Among 11 crystals that contain germanium, one with a density of 7.6 g/cm³ is sought. The tolerance is 0.3 g/cm³. Candidates are calculated one after another with PBEsol in the unnamed code.

Each candidate appears below with its known mean atomic mass.

| candidate | structure | mean atomic mass (u) |
|---|---|---|
| Mn3Ge2Pb | P6/mmm | 86 |
| GaIr3Ge2 | P6/mmm | 132 |
| ScAuGe | P6_3mc | 105 |
| SiGeSn2 | R3m | 85 |
| ZrNbGe2O6 | Pmm2 | 43 |
| OsGe | P2_13 | 131 |
| Sr5CaGeSnO2 | Amm2 | 70 |
| WSiGe | F222 | 95 |
| Ge4TeS3 | R-3m | 64 |
| GeTe | zinc blende | 100 |
| CuAgGe2 | P-3m1 | 79 |

For crystals that contain germanium, earlier results link mean atomic mass and density. A higher value of one mostly comes with a higher value of the other. The choice of candidates follows this. The first run is for Mn3Ge2Pb. It gives 9.1 g/cm³. This result is too high. A crystal with a lower mean atomic mass is therefore next. This is CuAgGe2, with a mean atomic mass of 79 u. It gives 7.7 g/cm³. The result matches the target of 7.6 g/cm³ within the tolerance. The search ends with this crystal.